Selecting from crystals of space group Cmmm by transverse speed of sound

Using PET-OMAD-S in UPET, we calculate the transverse speed of sound of 12 crystals of space group Cmmm one at a time until one reaches 2.9 km/s, within 0.1 km/s.

The following table gives the mean nearest-neighbour distance of every candidate, as found in earlier calculations.

```
candidate,mean nearest-neighbour distance (Å)
V4C3O,2.01
TiTa,2.79
Ta2NbW3,2.78
TiNbGe2,2.59
ZrHfTi2N4,2.18
Ti3NbN4,2.11
LaYPt4Si4,2.57
Pb3SeS2,2.96
ZrHfNi4Si4,2.37
Li7Sn2,2.72
Li7Pb2,2.77
Li7Ge2,2.58
```

Within crystals of space group Cmmm, those with a larger mean nearest-neighbour distance have in earlier results mostly shown a lower transverse speed of sound, so the mean nearest-neighbour distance serves as a guide when choosing among the candidates.

The search starts with TiNbGe2, for which the result is 2.5 km/s. That is too low, so the next candidate should have a smaller mean nearest-neighbour distance: LaYPt4Si4, with 2.57 Å, which gives 1.7 km/s. This goes against the rule of thumb, since LaYPt4Si4 lands further from the target. Other things than the mean nearest-neighbour distance matter too, and the search carries on. Since the result is below the target, we turn to a crystal with a smaller mean nearest-neighbour distance, namely ZrHfNi4Si4 (2.37 Å). It gives 2.9 km/s. The search is thus finished after three runs, since this crystal is the one we set out to find.